**Identification of a crystal of prescribed Debye temperature among crystals of space group Cmcm**

Calculations with PET-OMAD-S in UPET were performed for one candidate at a time, in order to identify among 16 crystals of space group Cmcm one whose Debye temperature is 624 K, within 20 K.

The candidates are listed below together with their volume per atom, as determined in earlier calculations.

\begin{tabular}{lr}
\hline
candidate & volume per atom (Å³) \\
\hline
K2AgP & 27.3 \\
InCl & 27.7 \\
Mg2Cd & 20.9 \\
YSc2In2N5 & 12.4 \\
Pt6Si2Ge & 15.6 \\
HfPt & 18.3 \\
Hf3AlN & 16.4 \\
K2AuSb & 32.6 \\
MoO3 & 14.1 \\
CaGa & 25.0 \\
TiNb2N3 & 10.1 \\
WO3 & 14.0 \\
ZrSi & 17.3 \\
MgSO4 & 11.1 \\
ScVO4 & 12.9 \\
Ca2AuN & 19.1 \\
\hline
\end{tabular}

Earlier results for crystals of space group Cmcm show that those with a larger volume per atom mostly have a lower Debye temperature. This relation was used to guide the choice of candidates. For Ca2AuN, the first candidate, the calculation gave 291 K. As the value fell short of the target, MgSO4, whose volume per atom is smaller at 11.1 Å³, was calculated next and gave 613 K. This crystal was therefore identified as the one sought, after two runs.